The question is which pressure brings the lattice parameter c of CaClF (P4/nmm) to 6.4805 Å, within 0.0090 Å. Calculations with LDA in CP2K answer it. The set of possible settings is limited to 0, 2, 4 and 6 GPa.

Run one is at 0 GPa. It gives 6.6239 Å.

So far the result is too high. Since pressure usually shortens the lattice parameters, the next setting is 4 GPa. It gave 6.5085 Å.

The direction was right, the step too short. So the search continues to 6 GPa. The result is 6.4642 Å.

The search finds no suitable setting. 4 GPa and 6 GPa are adjacent, and 6.4805 Å lies between their results. Both miss the tolerance. The best of the two is 6 GPa, at 6.4642 Å. A linear estimate places the target at about 5.3 GPa.